Calculations with VASP at the r2SCAN level are used to find the share of Ta replaced by Nb at which Ta6CN2 (P-31m) has a lattice parameter c of 4.962 Å ± 0.001 Å. No runs are provided outside the set 0, 33.3, 66.7, 83.3 and 100 %.

A first calculation at 100 % gives 4.972 Å. After the first run, at a boundary setting, the value exceeded the target. The search continues on the one remaining side with 66.7 %, which yields 4.960 Å. Since the target is bracketed by 66.7 % and 100 %, 83.3 % is tried next. It gives 4.966 Å. The target 4.962 Å is bracketed but not met. The results for 66.7 % and 83.3 %, two neighbouring settings, both miss the tolerance. 66.7 % is the closer of the two, with 4.960 Å. A linear fit through both results meets 4.962 Å at about 72 %.